## Minimum direct gap of AlSb (zinc blende) as a function of shear strain between [110] and [001]

Calculations with HSE06 in the unnamed plane-wave code are used to find the shear strain between [110] and [001] that gives AlSb (zinc blende) a minimum direct gap of 2.23 eV, with a tolerance of 0.01 eV. Runs are available at 0, +0.75, +1.5 and +2.25 % and at no intermediate or further settings.

The first run, at +1.5 %, gives 2.19 eV.
The result is too low. A second run at 0 % is needed to see the direction of the change and gives 2.26 eV.
A linear estimate from the last two results gives about +0.64 %. The closest setting that can be used is +0.75 %, and it gives 2.23 eV.
This is sufficiently close to the target of 2.23 eV, so the search ends after three runs.